Goal: find, among 9 crystals that contain iron, a crystal whose maximum atomic spin moment is within 0.1 μB of 0.7 μB. The maximum atomic spin moment of each candidate is calculated separately with PBEsol in Quantum ESPRESSO.

The table below lists the mean nearest-neighbour distance of every candidate, taken from earlier calculations.

| candidate | mean nearest-neighbour distance (Å) |
|---|---|
| BaFe2PbO6 (P4/mmm) | 2.0825 |
| Mn2FeNi (P4/mmm) | 2.4316 |
| Cr5FeTe3Se3 (P3m1) | 2.6100 |
| MnFeRh2 (P4/mmm) | 2.5638 |
| FeCo2Ge (Heusler) | 2.4454 |
| AlFe3Ge (Pm-3m) | 2.3133 |
| Fe2CoNiB4 (Pm) | 1.9480 |
| MnFe3Co2 (P-3m1) | 2.4198 |
| GaFeO3 (cubic perovskite) | 1.9904 |

Earlier results for crystals that contain iron show that those with a larger mean nearest-neighbour distance mostly have a larger maximum atomic spin moment. This guides the choice of candidates.

1. For BaFe2PbO6, the first candidate, the maximum atomic spin moment comes out at 2.7 μB.
2. Too high. Next is Fe2CoNiB4, whose mean nearest-neighbour distance is smaller at 1.9480 Å. Result: 0.7 μB.

This value matches the target of 0.7 μB within the tolerance, so the search ends with this crystal.